The aim is to find the share of Ti replaced by Hf that gives TiC (rock salt) a Poisson's ratio of 0.2114, within 0.0007. This is worked out with a series of calculations using PBEsol in VASP 6.6.1. Runs are possible at 0, 25, 50, 75 and 100 %, and at no other settings.

We start at 100 % and get 0.2021.

The opening run sat at one end of the range of settings, and its value was too low. With only one direction left to explore, we move to 75 %, which produces 0.2051.

Drawing a straight line through the last two results puts the target near 23 %. We take 25 %, the closest setting on offer, and get 0.2110.

With this result inside the tolerance, the search is complete after three runs.